Crystals of the Cu3Au type that contain palladium screened for a given maximum zone-centre phonon frequency without LO shift

This page records a search among 12 crystals of the Cu3Au type that contain palladium for a maximum zone-centre phonon frequency without LO shift of 195 cm⁻¹, within 3 cm⁻¹. Each candidate is calculated in turn with MACE-MPA-0 in MACE 0.3.16.

For reference, mean nearest-neighbour distance is listed below for all candidates, taken from calculations made earlier.

| candidate | mean nearest-neighbour distance (Å) |
|---|---|
| Cu3Pd | 2.63 |
| Ag3Pd | 2.90 |
| VPd3 | 2.77 |
| AuPd3 | 2.83 |
| Li3Pd | 2.77 |
| TiPd3 | 2.78 |
| Co3Pd | 2.58 |
| LaPd3 | 3.01 |
| Au3Pd | 2.91 |
| Pd3Sn | 2.87 |
| PdMo3 | 2.81 |
| FePd3 | 2.76 |

For crystals of the Cu3Au type that contain palladium, earlier results indicate that the maximum zone-centre phonon frequency without LO shift is mostly lower when the mean nearest-neighbour distance is larger. This trend was applied when selecting candidates.

First, Ag3Pd is tried, giving 162 cm⁻¹.

Too low a value is found, so the search moves to a smaller mean nearest-neighbour distance. For AuPd3, with 2.83 Å, 183 cm⁻¹ is obtained.

Following a straight line through the last two results, a mean nearest-neighbour distance of about 2.79 Å should fit. TiPd3, with 2.78 Å, is the nearest remaining and gives 215 cm⁻¹.

Fitting a straight line to the last two results gives a mean nearest-neighbour distance of about 2.81 Å. So PdMo3 is next, at 2.81 Å. Its result is 201 cm⁻¹.

Search outcome: no match. According to the guiding rule and the values computed so far, the wanted crystal should have a mean nearest-neighbour distance in the range 2.81 Å to 2.83 Å. No candidate left untested falls within this range. The closest value, 201 cm⁻¹, was given by PdMo3.